## Finding the biaxial strain in the (100) plane that gives VCoO4 (Cmmm) a target strain normal to the plane

To find the biaxial strain in the (100) plane at which VCoO4 (Cmmm) has a strain normal to the plane of 0.86 % (within 0.08 %), I ran a series of r2SCAN calculations in VASP. Please keep in mind that only -2, -1, +1 and +2 % can be computed. Intermediate settings are not accessible.

At -1 %, the calculation gives 0.40 %.

Because a crystal that is stretched in a plane usually gets thinner across it, and the current value is too low, the appropriate next step is -2 %. The run there gives 0.82 %. The result is within the tolerance, which ends the search after two runs.